**On the shear strain between [0001] and [1-100] needed for a given static permittivity in LiNbO3 (R3c)**

For LiNbO3 (R3c), the aim is a static permittivity of 37.42, within 0.06, and the shear strain between [0001] and [1-100] needed for it is sought through calculations with PBEsol in the unnamed code. Runs could be performed at 0, +1.2, +2.4 and +3.6 % and at no other settings.

The first run, at 0 %, gives 38.55. With the first run placed at the extreme end of the range and its result too high, the search could only move in one direction. +1.2 % was therefore tried next, giving 38.51. Continuing in the same direction to +3.6 % gives 37.39, since the last step did not go far enough. Since this is within the tolerance of the target value, the search was complete after three runs. For exactly 37.42, interpolation between the runs suggests about +3.54 %.

The runs described above are collected in the table below, in the order in which they were carried out.

```
strain (%)  static relative permittivity
0                                  38.55
1.2                                38.51
3.6                                37.39
```